**Which value of the pressure gives MnCo3Ni (R3m) the wanted volume per atom**

The aim was a volume per atom of 10.47 Å³ for MnCo3Ni (R3m), within 0.07 Å³, by varying the pressure. Calculations used PET-OMat-S in UPET 0.3.1. Only 0, 2, 4 and 6 GPa are available as settings for the runs.

We started at 0 GPa. This gives 10.84 Å³.

It is known that pressure lowers the volume per atom. The result so far was too high, so the next setting was 2 GPa. This gave 10.66 Å³.

The linear estimate is 4.1 GPa. The nearest setting we can use is 4 GPa. It gives 10.31 Å³.

Neither 2 GPa nor 4 GPa gives a result within the tolerance, although the two settings are neighbours and the target of 10.47 Å³ lies between their results. The best result is 10.31 Å³, for 4 GPa. A straight line through both results reaches the target at roughly 3.1 GPa.